Finding the biaxial strain in the (010) plane that gives Si2N2O (Cmc2_1) a target minimum direct gap

We want the biaxial strain in the (010) plane at which Si2N2O (Cmc2_1) has a minimum direct gap of 7.495 eV, to within 0.030 eV. The runs use PBE0@PBE in GPAW. Structure relaxation was done separately, with PBEsol. The available settings are -1.2, 0, +1.2 and +2.4 %. There are no runs at any other setting.

At +2.4 %, the result is 6.807 eV. Too low at an extreme setting means the search can only move one way. The next run uses 0 % and returns 7.258 eV.

On a straight line through the last two results, the target sits at about -1.3 %. At -1.2 %, the nearest setting, we get 7.474 eV. Inside the tolerance. The search finishes after three runs.